Screening crystals that contain selenium for a chosen volume per atom

We are looking for a volume per atom of 20.2 Å³, within 0.3 Å³, among 9 crystals that contain selenium. The volume per atom is calculated for one crystal at a time, with PBE in VASP. The table below gives the mean atomic mass of each candidate, which is known beforehand.

```
candidate     structure  mean atomic mass (u)
Sn3Se2           P4/nmm                102.81
PbSe3        Cu3Au type                111.03
BiSe          rock salt                143.98
Sb5Se             P-62m                114.63
Cs2NdSe          P4/mmm                122.26
GaSe3             Fm-3m                 76.66
Si3Bi2TeSe2        P3m1                 98.47
Al2CuSe4            I-4                 61.91
MgCd2Se3         I4/mmm                 81.01
```

For crystals that contain selenium, earlier results show the mean atomic mass and the volume per atom mostly rising together, so a higher mean atomic mass suggests a larger volume per atom. That guides our choice.

Our first calculation is for Sn3Se2, and it gives a volume per atom of 27.2 Å³. Since the result exceeds the target, the next candidate has a lower mean atomic mass. This is GaSe3 (76.66 u), which gives 20.4 Å³. That matches the target of 20.2 Å³, so the search ends with this crystal.